The aim was to identify, among 15 crystals of space group Amm2, a crystal whose longitudinal speed of sound is 1.9 km/s to within 0.2 km/s, with each candidate calculated in turn by PET-OMAD-S in UPET 0.3.1.

From earlier calculations, the volume per atom is available for all candidates. These values are listed below.

\begin{tabular}{lr}
\hline
candidate & volume per atom (Å³) \\
\hline
Ta2Si3Ge & 14.782 \\
AlIn2BSb2As2 & 25.414 \\
Cd4Te3Se & 32.669 \\
Si7C & 17.240 \\
Nb3Cu2TeS6 & 18.259 \\
Lu3InPt3Sn2 & 20.361 \\
La2AlSi & 26.516 \\
Mg4TeSe2S & 26.840 \\
CsRbAg4I6 & 38.077 \\
Ca2InSb & 29.159 \\
Cu8SbAs3 & 14.262 \\
CsK5S6 & 30.962 \\
V2Si3Ge & 12.931 \\
Ti2Ru3MoSi3 & 13.927 \\
KBC7 & 12.962 \\
\hline
\end{tabular}

Among crystals of space group Amm2, a larger volume per atom has mostly gone with a lower longitudinal speed of sound in earlier results, and the choice of candidates is guided by this.

1. A first calculation for Si7C gives 8.4 km/s.
2. With the result above the target, we turned to CsRbAg4I6, whose volume per atom of 38.077 Å³ is larger, and found 1.8 km/s.

The search therefore ends with this crystal, which is the one that was sought.